Search over the biaxial strain in the (010) plane for a target density of ZnCd2SeS2 (Imm2)

At which biaxial strain in the (010) plane does the density of ZnCd2SeS2 (Imm2) come to 5.14 g/cm³, within 0.01 g/cm³? This is determined with Stillinger-Weber in LAMMPS. No settings other than -2.4, -1.6, -0.8 and 0 % were considered in the runs.

The search is started at 0 %, which gives 4.98 g/cm³. The result is too low, and stretching a crystal usually lowers its density. The next setting is therefore −1.6 %, for which 5.09 g/cm³ is obtained. From the last two runs, a straight line suggests about −2.33 %. The closest setting available is −2.4 %, which yields 5.14 g/cm³. The target of 5.14 g/cm³ is met within the tolerance, and the search is stopped.